Which of 11 crystals of space group C2/m has a formation energy of −0.4404 eV/atom, within 0.0700 eV/atom? We calculate the formation energy with r2SCAN+D3(BJ) in VASP, one candidate at a time. The following table collects the volume per atom of the candidates, as earlier calculations give it.

| candidate | volume per atom (Å³) |
|---|---|
| Hf2TaNbTe8 | 28.4 |
| Mg3Bi2S2Cl8 | 24.3 |
| Sb2TeSe2 | 29.1 |
| CaMg2Cl6 | 23.7 |
| TaPt2S6 | 19.4 |
| In4Se3S | 28.9 |
| InCuBr4 | 26.7 |
| InCuI4 | 33.5 |
| Zr2Hf3S10 | 22.4 |
| InSbTe3 | 31.9 |
| InCuCl4 | 22.7 |

Earlier results for crystals of space group C2/m show that those with a larger volume per atom mostly have a higher formation energy, and this guides the choice of the next candidate. The search starts with Hf2TaNbTe8, whose formation energy comes out as −0.6872 eV/atom. The result lies below the target. We therefore turn to Sb2TeSe2, whose volume per atom of 29.1 Å³ is larger, and obtain −0.2385 eV/atom. A smaller volume per atom should bring the value down, so we try In4Se3S (28.9 Å³) and find −0.6811 eV/atom. The search ends here without a match. The results so far, together with the rule that guides the search, place the wanted crystal at a volume per atom between 28.9 Å³ and 29.1 Å³, but none of the untried candidates falls in that range. The closest result is that of Sb2TeSe2, at −0.2385 eV/atom.